### A search through crystals that contain zirconium for a wanted elastic constant C11

This part of the report searches 15 crystals that contain zirconium for one with an elastic constant C11 of 227.7 GPa, within 8.0 GPa, and the elastic constant C11 of each candidate is calculated in turn with PET-OMat-S in UPET. For each of the candidates, the formation energy had already been calculated previously, and the values are listed below.

| candidate | structure | formation energy (eV/atom) |
|---|---|---|
| ZrHf2Ti2N5 | R3m | -1.77 |
| Zr2AsN | P4/mmm | -0.91 |
| Zr2Hf2NbN5 | R-3m | -1.66 |
| Zr8N5 | P-4m2 | -1.44 |
| Zr2BC | P-3m1 | -0.59 |
| Zr2Co2SbAs | R3m | -0.80 |
| ZrNi6Si3Ge3 | P-6m2 | -0.42 |
| Zr4CN3 | Pm-3m | -1.62 |
| ZrHf4NbN6 | P3m1 | -1.68 |
| ZrHf4N5 | R-3m | -1.81 |
| Zr3Hf3N8 | R-3m | -1.67 |
| ZrRu2Si2 | I4/mmm | -0.77 |
| ZrSi5N8 | I-4 | -1.02 |
| ZrNb3N4 | R-3m | -1.14 |
| YZrCu2Ru2 | P3m1 | -0.25 |

Earlier results for crystals that contain zirconium show that those with a higher formation energy mostly have a lower elastic constant C11, and this trend was used to guide the choice of candidates.

The first calculation was done for Zr2BC, and the result is 308.7 GPa.

This is too high, so the next candidate should have a higher formation energy: YZrCu2Ru2, with a formation energy of -0.25 eV/atom, which gives 176.9 GPa.

From a linear estimate based on the last two results, the target lies at a formation energy of about -0.38 eV/atom. I therefore chose ZrNi6Si3Ge3, the nearest remaining candidate with -0.42 eV/atom, which gives 223.2 GPa.

This is close enough to the target of 227.7 GPa, so this crystal is the one that was sought, found after three runs.